## A search of crystals of space group Cm for a prescribed minimum direct gap

Among 10 crystals of space group Cm, one is sought whose minimum direct gap equals 0.73 eV to within 0.10 eV. Candidates are calculated in turn with PBEsol, using the unnamed plane-wave code.

Earlier calculations provide the formation energy for every candidate. These values are given in the following table.

| candidate | formation energy (eV/atom) |
|---|---|
| HfSnO4 | -2.5378 |
| AlGaIn3P5 | -0.3117 |
| Al4SbP3 | -0.4179 |
| ZrSiGeN4 | -0.6993 |
| ZrTiPb2O6 | -2.4476 |
| CaInAgSe3 | -0.7953 |
| Ga3SbN4 | -0.0941 |
| AlGa3Sb2As2 | -0.2016 |
| SnPI | -0.0835 |
| ZrHfTi2O8 | -3.2971 |

Earlier results for crystals of space group Cm show that those with a higher formation energy mostly have a smaller minimum direct gap. This guides the choice of candidates.

For ZrTiPb2O6, the first candidate, the calculation yields 2.73 eV. Being too high, this result points to a crystal with a higher formation energy. The choice falls on Al4SbP3 (-0.4179 eV/atom), which yields 0.66 eV. The search thus ends with this crystal, whose value matches the target of 0.73 eV within the tolerance.